Among 14 films that contain titanium, a crystal is sought whose density of states near the Fermi level equals 1.06 states/eV per atom to within 0.03 states/eV per atom. Candidates are calculated one after the other with PBEsol in VASP.

Values of the mean nearest-neighbour distance, known from earlier calculations, are tabulated below for all candidates.

\begin{tabular}{lrrr}
\hline
candidate & crystal structure & film & mean nearest-neighbour distance (Å) \\
\hline
Ti2Cu(001) & I4/mmm & 10.6 Å & 2.650 \\
TiTa2Mo3(010) & – & 14 Å, Ti at the surface & 2.704 \\
Ti3Sn2Sb2(100) & C2/m & 13.1 Å & 2.755 \\
Zr2Ti11(0001) & – & 12 Å, Zr at the surface & 2.684 \\
ZrTiNbN3(110) & I4mm & 8.8 Å & 2.105 \\
TiNbSi4(010) & Amm2 & 3.5 Å & 2.464 \\
TiAl4Ni(010) & Amm2 & 3.9 Å & 2.484 \\
Ti2In3N5(110) & – & 8 Å, Ti at the surface & 2.112 \\
TiPdSi2(100) & Pmn2\_1 & 5.9 Å & 2.487 \\
TiPt(100) & Pmma & 6.9 Å & 2.659 \\
Hf2Ti3N5(001) & Immm & 15.3 Å & 2.120 \\
Ti2NO(11-20) & R-3m & 4.5 Å & 2.012 \\
Ti2NbCN2(001) & Immm & 9.1 Å & 2.079 \\
HfTiSi2(010) & Pmc2\_1 & 5.1 Å & 2.499 \\
\hline
\end{tabular}

The choice is guided by earlier results for films that contain titanium, in which those with a larger mean nearest-neighbour distance mostly also have a higher density of states near the Fermi level.

For TiAl4Ni(010), the first candidate, the calculated density of states near the Fermi level is 0.61 states/eV per atom. As the value falls short of the target, the next candidate is chosen with a larger mean nearest-neighbour distance. This is Ti3Sn2Sb2(100) (2.755 Å), which yields 1.04 states/eV per atom. This crystal is therefore the one sought, and the search ends.